The question addressed here is which pressure gives La2LuYO6 (P3m1) a lattice parameter a of 3.760 Å, to within 0.002 Å. Runs are carried out with MACE-MPA-0 in MACE 0.3.16. The available runs are restricted to 0, 1.5, 3 and 6 GPa.

At 0 GPa, the starting point, the result is 3.797 Å.

The value so far is too high. Since pressure usually shortens the lattice parameters, the next setting lies on the side this indicates, and 1.5 GPa gives 3.786 Å.

Fitting a straight line to the last two results puts the target at roughly 5.0 GPa. The closest setting that can be used is 6 GPa, and it gives 3.761 Å.

The result is within tolerance, which concludes the search.